The share of Ga replaced by Al at which Ga4Sb3P (P-43m) attains a lattice parameter a of 6.0525 Å, within 0.0010 Å, is sought through calculations with optB88-vdW in CP2K. The computed data cover only the settings 0, 25, 50, 75 and 100 %.

The search starts at 100 %, with 6.0425 Å. The next run uses 50 % and gives 6.0529 Å. It lies on the only remaining side, because the first run, at an extreme setting, was too low. This meets the target within the tolerance and concludes the search.